My aim was to find the strain along [110] under uniaxial stress for which the uniaxial stress of Lu2Si2O7 (Fd-3m) comes to -2.85 GPa with an accuracy of 0.30 GPa. I did this with MACE-MPA-0 in MACE 0.3.16. I could only run the calculations at -1, -0.5, +0.5 and +1 %.

I began with a run at +0.5 %, which gave 1.40 GPa. Because more stretching needs more tensile stress, and my value was too high, I tried -1 % next and obtained -3.00 GPa. The result is within the tolerance, which ended the search after two runs. From an interpolation between the runs, -2.85 GPa itself would be reached at about -0.949 %.